### Selecting from crystals of space group I-4m2 by maximum zone-centre phonon frequency without LO shift

Among 8 crystals of space group I-4m2, we want one with a maximum zone-centre phonon frequency without LO shift of 453.45 cm⁻¹, give or take 5.00 cm⁻¹. The calculations use LDA in SIESTA and treat one candidate per run. The following table gives the bulk modulus for each candidate, as obtained in earlier calculations.

| candidate | bulk modulus (GPa) |
|---|---|
| Al2CuAsS2 | 87.8 |
| MgZn2SeS2 | 77.6 |
| Mg5TeSe4 | 50.4 |
| Ge2Pb3C | 54.5 |
| Al2CuAsSe2 | 78.3 |
| SiGeSn2O8 | 202.2 |
| Ge2Sn3C | 69.7 |
| AlIn2Sb2P | 56.4 |

The search is guided by a trend seen in earlier results for crystals of space group I-4m2. Those with a higher bulk modulus mostly also have a higher maximum zone-centre phonon frequency without LO shift.

First up is Mg5TeSe4, with a result of 333.10 cm⁻¹.

That is too low, so the next candidate has a higher bulk modulus: MgZn2SeS2, with 77.6 GPa. It gives 382.02 cm⁻¹.

The target lies above this result, so the search continues with Al2CuAsS2, which has a higher bulk modulus of 87.8 GPa. It yields 458.29 cm⁻¹.

Since this matches 453.45 cm⁻¹ within the tolerance, the search ends with this crystal.